Density of crystals of space group R-3m: locating a target value

Problem: which of 13 crystals of space group R-3m has a density of 5.409 g/cm³, within 0.200 g/cm³? The density is calculated with PET-OMat-S in UPET 0.3.1, one candidate at a time. The following table lists the mean atomic mass of the candidates, which is known beforehand.

| candidate | mean atomic mass (u) |
|---|---|
| MgPd4O8 | 44.46 |
| Al2TeN | 48.89 |
| LaPd2Si | 94.96 |
| ZrNb4N5 | 53.29 |
| CoCuS2 | 46.65 |
| Cu6Au | 82.61 |
| Be2GaCo4Ge | 49.51 |
| Sr2PdPt3 | 144.48 |
| NaLuO2 | 57.49 |
| HfNb4C5 | 61.02 |
| Tl4C3 | 121.94 |
| Ge2TeSe | 87.96 |
| Sc2AlInN4 | 35.97 |

The choice is guided by earlier results for crystals of space group R-3m: in these, a higher mean atomic mass mostly comes with a higher density.

HfNb4C5 is calculated first and gives 8.713 g/cm³. Since the value exceeds the target, we move to a lower mean atomic mass and take MgPd4O8, whose mean atomic mass is 44.46 u. The result is 5.708 g/cm³. Too high. Next is a crystal with a lower mean atomic mass, namely Sc2AlInN4 (35.97 u), which gives 5.365 g/cm³. The tolerance is met, and the search ends with this crystal.